Screening crystals of space group P-3m1 that contain chlorine by band gap

Among 10 crystals of space group P-3m1 that contain chlorine, we want the one that reaches a band gap of 1.070 eV, within 0.200 eV. We compute the band gap with PBE in VASP 6.6.1, one crystal after another. From earlier calculations we already have the formation energy of each candidate, and we put them in a table.

| candidate | formation energy (eV/atom) |
|---|---|
| InTl2AuCl6 | −0.837 |
| K2ZrWCl6 | −1.292 |
| Cs4TaBiCl12 | −1.644 |
| Ag3Br2Cl | −0.404 |
| K3BrCl2 | −1.850 |
| Na2ZrWCl6 | −1.132 |
| Cs2Ca2Br3Cl3 | −2.166 |
| K2MnAuCl6 | −1.161 |
| Rb2ZrWCl6 | −1.318 |
| Ca2PbCl6 | −1.975 |

Here the formation energy helps us. For crystals of space group P-3m1 that contain chlorine, earlier results show that a higher formation energy mostly means a smaller band gap, so we pick candidates accordingly.

The first candidate is Cs2Ca2Br3Cl3, which gives 4.293 eV.

That lands too high. We choose K2MnAuCl6, which has a higher formation energy of −1.161 eV/atom, and get 0.000 eV.

A straight line through the last two results aims at a formation energy near −1.411 eV/atom. So we run Rb2ZrWCl6, whose formation energy of −1.318 eV/atom is the closest left, and get 0.406 eV.

The linear estimate from our last two results points to a formation energy of about −1.575 eV/atom. We take Cs4TaBiCl12, nearest at −1.644 eV/atom, and get 1.399 eV.

Look at what the four runs give us. Together with the search rule, they say the crystal we want has a formation energy between −1.644 eV/atom and −1.318 eV/atom, with 1.070 eV as the aim. No candidate we have not tried yet lands in that range, so the search stops here. The nearest value belongs to Cs4TaBiCl12, at 1.399 eV.